# The biaxial strain in its plane at which SnPbO2 (single layer) reaches a target film height

For SnPbO2 (single layer), we search for the biaxial strain in its plane that gives a film height of 2.42 Å within 0.01 Å. The calculations use SevenNet-l3i5 in SevenNet. Only the settings 0, +0.8, +1.6 and +3.2 % are open to calculation.

The first run, at 0 %, gives 2.47 Å. A first result above the target at the outermost setting leaves only one direction open. The search therefore turns to +0.8 % and finds 2.45 Å.

A straight line through the two latest results crosses the target near +2.00 %. We therefore calculate at +1.6 %, the nearest setting, and get 2.42 Å. This lies within the tolerance of the target, so the search ends.